**Selection of a crystal with a specified density of states near the Fermi level from films with (110) faces**

Among 12 films with (110) faces, one with a density of states near the Fermi level of 0.98 states/eV per atom, within 0.04 states/eV per atom, was sought. The density of states near the Fermi level was calculated for one candidate at a time with CP2K 2026.2 at the PBE level. From earlier calculations, the following values of mean nearest-neighbour distance are available for the candidates.

```
candidate	crystal structure	film	mean nearest-neighbour distance (Å)
InN(110)	rock salt	8.2 Å	2.30
NbPt2(110)	Immm	9.1 Å	2.70
Li5Sc2(110)	–	11 Å, Sc at the surface	3.02
TiMo(110)	–	9 Å, Ti at the surface	2.70
WO2(110)	P4_2/mnm	7.0 Å	1.95
TiAlCo2(110)	–	8 Å, Ti at the surface	2.44
NiPtSiGe(110)	P4mm	4.7 Å	2.45
WSiGe(110)	–	9 Å, Ge at the surface	2.56
HfAlAu4(110)	–	9 Å, Hf at the surface	2.74
CoMo2S4(110)	C2/m	9.2 Å	2.30
ZrHfC2(110)	P4/mmm	9.3 Å	2.27
MgSc6Al3Cd2(110)	–	7 Å, Cd at the surface	2.96
```

Since, for films with (110) faces, a larger mean nearest-neighbour distance has mostly been accompanied by a higher density of states near the Fermi level in earlier results, candidates are chosen with this in view.

1. The calculations began with Li5Sc2(110), whose density of states near the Fermi level came out as 1.19 states/eV per atom.
2. Since the last result was too high, a candidate with a smaller mean nearest-neighbour distance was taken. For HfAlAu4(110) (2.74 Å), 0.44 states/eV per atom was obtained.
3. A linear estimate from the last two results indicated a mean nearest-neighbour distance of about 2.94 Å. The nearest remaining candidate, MgSc6Al3Cd2(110) (2.96 Å), yielded 1.08 states/eV per atom.

The search was ended without a match. From the results obtained so far and the rule by which the search was guided, the mean nearest-neighbour distance of the wanted crystal is expected to lie between 2.74 Å and 2.96 Å, but none of the untried candidates falls in that interval. The closest result was obtained for MgSc6Al3Cd2(110), with 1.08 states/eV per atom.